For Ba2TiTaO6 (P4/mmm), the biaxial strain in the (100) plane is sought that gives a density of 7.40 g/cm³ to within 0.03 g/cm³. Each setting is evaluated with PBEsol in VASP 6.6.1. Runs can be carried out at -2.4, -1.2, 0, +1.2 and +2.4 %, and at no other settings.

For the first run, at 0 %, the value obtained is 7.54 g/cm³. It is known that stretching a crystal usually lowers its density. With the current value too high, the search therefore continues at +2.4 %, where the result is 7.29 g/cm³. From a straight line through the latest two points, the target is expected at about +1.3 %. The next run therefore uses +1.2 %, the closest available setting, and yields 7.42 g/cm³. With this value inside the tolerance, no further runs are needed.